This example searches 11 films with (100) faces for an ionisation energy of 4.78 eV, within 0.04 eV. Using GPAW 26.7.0 with PBE, we calculate the candidates one by one. Before these calculations, the structures had been relaxed with another method, PBEsol.

Each candidate's band gap has been calculated before, and the values are summarised below.

\begin{tabular}{lrrr}
\hline
candidate & crystal structure & film & band gap (eV) \\
\hline
Si5C(100) & I-4m2 & 5.4 Å, H-capped & 0.4 \\
In3AsPN(100) & Imm2 & 4.0 Å & 0.5 \\
HfO2(100) & – & 9 Å, Hf at the surface & 3.2 \\
Ga2InAs2P(100) & I-4m2 & 4.0 Å & 1.2 \\
Al2Ga3Sb5(100) & Imm2 & 8.7 Å & 0.7 \\
Pb5TeSe4(100) & C2/m & 12.6 Å & 0.7 \\
MgHg2Te2S(100) & Imm2 & 6.7 Å & 0.7 \\
Hf2SO3(100) & – & 10 Å, S at the surface & 1.5 \\
LiSnSb(100) & Cmc2\_1 & 8.5 Å & 0.5 \\
Cd4HgTe5(100) & Imm2 & 6.9 Å & 1.4 \\
Te8S(100) & C2 & 3.7 Å & 1.0 \\
\hline
\end{tabular}

Among films with (100) faces, earlier results show a general pattern: where the band gap is larger, the ionisation energy is mostly higher as well. This helps guide the search.

First we calculate Si5C(100) and obtain 4.07 eV.

As the value falls short of the target, a crystal with a larger band gap is chosen next. This is Ga2InAs2P(100), at 1.2 eV, and the result is 4.97 eV.

Joining the last two results with a straight line points to a band gap near 1.0 eV. The closest remaining candidate is Te8S(100), at 1.0 eV, which yields 4.70 eV.

After three runs, it is worth taking stock. The rule behind the search, together with the values computed so far, places the wanted band gap between 1.0 eV and 1.2 eV. None of the candidates left to try has a value in that interval, so the search stops at this point. Of the crystals computed, Te8S(100) came closest, at 4.70 eV.